To find a crystal with a change in volume per atom of -2.219 %, within 0.200 %, among 12 point defects in crystals that contain cadmium, we calculate the change in volume per atom of the candidates one by one, with PET-OMat-S in UPET 0.3.1. Earlier calculations give the distance to the site's neighbours of each candidate, as listed below.

```
candidate   crystal structure                                            defect  mean distance to neighbours (Å)
CdHg4TeSe4               Imm2                        Tl-doped, cell of 30 atoms                           2.7930
HgCdTe2                   R3m                        Sb-doped, cell of 28 atoms                           3.0212
Zn3Cd2O5                  R3m                        Mg-doped, cell of 30 atoms                           2.0240
AlCdBiTe                  R3m                         P-doped, cell of 28 atoms                           2.4867
ZnCdTe2                  P3m1  25% Li, −0.5% biaxial strain in the (0001) plane                           2.7194
ZnCdO2                    R3m                        Ga-doped, cell of 28 atoms                           1.8960
CdHgS2                    R3m                        As-doped, cell of 28 atoms                           2.5856
Cr2CdSe4               spinel                        Pb-doped, cell of 28 atoms                           2.8890
Zn2BeCd3S6               P3m1                        Bi-doped, cell of 36 atoms                           2.7121
CdHg2Te3                 P3m1                        Bi-doped, cell of 24 atoms                           2.8622
Zr4CdSnC2               P-6m2                        Pb-doped, cell of 32 atoms                           3.2556
CdP2                   Pna2_1                        Hg-doped, cell of 24 atoms                           2.6152
```

For point defects in crystals that contain cadmium, earlier results suggest that where the distance to the site's neighbours is larger, the change in volume per atom is mostly larger as well. That points us toward the next candidate.

Our first choice is Bi-doped CdHg2Te3. The result is 0.581 %.

We are above the target, so we move to a smaller distance to the site's neighbours and take Mg-doped Zn3Cd2O5 (2.0240 Å). The result is -0.033 %.

Too high. The next candidate, Ga-doped ZnCdO2, has a smaller distance to the site's neighbours of 1.8960 Å and gives -2.116 %.

This crystal satisfies the requirement, and we can stop after three runs.